## Reaching a chosen transverse strain in NbAlO4 (C2/m) by adjusting strain along [001] under uniaxial stress

For NbAlO4 (C2/m), we search for the strain along [001] under uniaxial stress that yields a transverse strain of −0.313 %, allowing a deviation of 0.030 %. Each trial is a calculation with CHGNet 0.3.0 in the chgnet package. In answering it, we can draw only on calculations at -1, -0.5, +0.5 and +1 %, the settings at which runs are possible.

Starting at −0.5 %, we obtain 0.147 %. The result up to this point is too high. It is known that a crystal that is stretched in one direction usually shrinks across it, so the setting has to be shifted accordingly, and with +1 % the calculation gives −0.293 %. That is within the tolerance around the target of −0.313 %, which brings the search to an end.